## The mean nearest-neighbour distance across crystals of space group I-4 that contain sulfur and how to locate a target value

Here we search 11 crystals of space group I-4 that contain sulfur for a mean nearest-neighbour distance of 2.31 Å within 0.01 Å. We run PBEsol calculations in VASP, one candidate after the other.

The table below lists the mean atomic mass of each candidate, which is already known.

| candidate | mean atomic mass (u) |
|---|---|
| AlGaS5 | 37 |
| Ga4Ge2SeS | 67 |
| MgZn4S5 | 45 |
| Li2AlInS4 | 35 |
| MgCd4S5 | 63 |
| ZnIn2S4 | 60 |
| Al2HgS4 | 55 |
| GaAgSnS4 | 61 |
| MgHg4S5 | 99 |
| ScInAg2S4 | 63 |
| BeAg2SnS4 | 59 |

The search is guided by a trend seen in earlier results for crystals of space group I-4 that contain sulfur, where a higher mean atomic mass mostly goes with a larger mean nearest-neighbour distance.

The search starts at MgZn4S5, and the mean nearest-neighbour distance we obtain is 2.33 Å.

Too high. We therefore choose AlGaS5, with a lower mean atomic mass of 37 u, and obtain 2.31 Å.

This crystal is the one we were looking for, since its result lies within the tolerance of the target.